Here we search 16 crystals that contain oxygen for one with a density of 7.6 g/cm³, accepting a deviation of 0.2 g/cm³. The calculations, made one candidate at a time, use PET-OMAD-S in UPET 0.3.1.

Before we begin, we collect the known values of mean atomic mass for all candidates in a table.

```
candidate          mean atomic mass (u)
NaOs2O6 (Fd-3m)                   55.49
HfWO4 (Pmmm)                      71.05
TiSi2GeO8 (P-1)                   25.39
BiAsO4 (P-4m2)                    57.98
ZrMoH2O6 (R-3)                    28.52
Ta2Pb3O8 (C2)                     85.50
CsBe2BO3F2 (R32)                  27.53
TaNb2WO8 (P-1)                    56.55
Mg2HfTiO6 (Fm-3m)                 37.10
Ba2TiSnO6 (Amm2)                  53.72
MgCdC2O6 (R-3)                    25.67
Li2TaAsO6 (P4/m)                  36.57
ZnCdO2 (P3m1)                     52.45
BaWMoPbO8 (I-4)                   62.69
BaMgWMoO8 (I-4)                   47.45
YAlO3 (Imma)                      32.78
```

Earlier results for crystals that contain oxygen show that those with a higher mean atomic mass mostly have a higher density. We use this trend to guide our choice.

Our starting candidate is HfWO4, whose density is found to be 10.0 g/cm³.

This is too high, so we next choose a crystal with a lower mean atomic mass: BaMgWMoO8, whose mean atomic mass is 47.45 u. It gives 5.8 g/cm³.

From a straight line through the last two results we estimate a mean atomic mass of about 57.56 u. The best match among the remaining crystals is BiAsO4 (57.98 u), for which we find 7.7 g/cm³.

Its value matches the target of 7.6 g/cm³ within the tolerance, so this crystal is the one we sought.